We want to know at which biaxial strain in its plane the film height of W2TeSe3 (single layer) comes to 3.55 Å, allowing 0.01 Å either way. PBE calculations in VASP will tell us. You can only run the calculation at the following settings: -2, -1, 0, +1 and +2 %.

The calculation at +2 % comes out at 3.52 Å. With +1 %, the next run gives 3.55 Å. This is the only direction left, because the first run used the last setting at one end of the range and its value was too low. That is close enough to the target of 3.55 Å, and we stop after two runs.